We determine the biaxial strain in the (001) plane at which the volume per atom of Sr2ZrVO6 (P4/mmm) reaches 13.617 Å³ within 0.050 Å³, using PET-OMat-S calculations in UPET. The accessible settings are limited to 0, +1.5, +3 and +4.5 %.

Initially, at +1.5 %, the value is 13.503 Å³.

The value so far is too low. Since stretching a crystal usually gives it more volume, the next run uses +3 % and gives 13.764 Å³.

Since neither +1.5 % nor +3 % gives a result within the tolerance, no setting is found, even though these neighbours bracket the target of 13.617 Å³. The closest is +1.5 %, at 13.503 Å³. By linear interpolation, the target corresponds to about +2.2 %.